### Which value of the biaxial strain in the (001) plane gives TiMoN (I-4m2) the required strain normal to the plane

In this exercise we ask at which biaxial strain in the (001) plane the strain normal to the plane of TiMoN (I-4m2) reaches 1.02 %, within 0.20 %. We answer it with PET-OMat-S calculations in UPET. Only the settings -1.6, -0.8, +0.8 and +1.6 % are open to us, so we work with these.

The first run, at -1.6 %, gives 2.13 %. The value so far is too high. Since a crystal that is stretched in a plane usually gets thinner across it, the next setting should be +0.8 %. It gives -1.40 %. Drawing a straight line through the last two points, we expect the target near -0.85 %. We run the closest setting, -0.8 %, and get 1.12 %. This meets the target of 1.02 % within the tolerance, which took three runs in all.